The question is at which biaxial strain in the (001) plane the volume per atom of Si (diamond) reaches 19.810 Å³, within 0.040 Å³. Calculations with PBEsol in GPAW 26.7.0 answer it. Runs are possible only at the following settings: -1.2, 0, +1.2 and +2.4 %.

A first run at 0 % gives 20.128 Å³. The current value is too high. It is known that stretching a crystal usually gives it more volume. The next setting is chosen on that basis. The run uses −1.2 %. It gives 19.835 Å³. This lies within the tolerance. The search ends after two runs.